### Finding the biaxial strain in the (001) plane that gives PtRu (P4/mmm) a chosen in-plane stress

Suppose we need the in-plane stress of PtRu (P4/mmm) to be −8.0 GPa, to within 0.7 GPa. At which biaxial strain in the (001) plane does that happen? Calculations with WC in SIESTA 5.4.2 can tell us. Before you choose, check which settings are available. The calculations exist only for -1.6, -0.8, +0.8 and +1.6 %.

As a first run, we take +0.8 %. This gives 3.3 GPa. So far the value is too high. Since more stretching needs more tensile stress, the next setting should lie on the side this points to, so we try −0.8 %. It gives −3.7 GPa. From the last two runs, a linear estimate puts the target at roughly −1.78 %. We take −1.6 %, the nearest available setting, and obtain −7.7 GPa. Since this lies within the tolerance, no further runs are needed.

For reference, here are all the runs from this walkthrough, listed in the order they were carried out.

| strain (%) | in-plane stress (GPa) |
|---|---|
| 0.8 | 3.3 |
| −0.8 | −3.7 |
| −1.6 | −7.7 |